The task was to identify, among 12 crystals of space group C2/m, a crystal with a volume per atom of 23.49 Å³ ± 0.60 Å³. I calculated candidates one by one using optB88-vdW in CP2K. Known mean atomic mass of the candidates:

<table>
<tr><th>candidate</th><th>mean atomic mass (u)</th></tr>
<tr><td>InSe</td><td>96.9</td></tr>
<tr><td>Hf3Se2S4</td><td>91.3</td></tr>
<tr><td>SnPTe3</td><td>106.5</td></tr>
<tr><td>Al6CuRu2</td><td>47.5</td></tr>
<tr><td>HfSi3O8</td><td>32.6</td></tr>
<tr><td>AlSe</td><td>53.0</td></tr>
<tr><td>Ti8Si5Ge3</td><td>46.3</td></tr>
<tr><td>ZnGeO2</td><td>42.5</td></tr>
<tr><td>TiTaAl6</td><td>48.8</td></tr>
<tr><td>Cd3TeS2</td><td>88.2</td></tr>
<tr><td>GaSe</td><td>74.3</td></tr>
<tr><td>Cd3SeS2</td><td>80.1</td></tr>
</table>

Among crystals of space group C2/m, earlier results indicate that a higher mean atomic mass usually comes with a larger volume per atom. This tells me which candidate to try.

1. Starting candidate: Cd3SeS2, result 22.05 Å³.
2. The result is below the target. Next came Cd3TeS2, with a higher mean atomic mass of 88.2 u, which gave 23.94 Å³.

The calculation for Cd3TeS2 gave 23.94 Å³, which meets the target of 23.49 Å³. The search took two runs.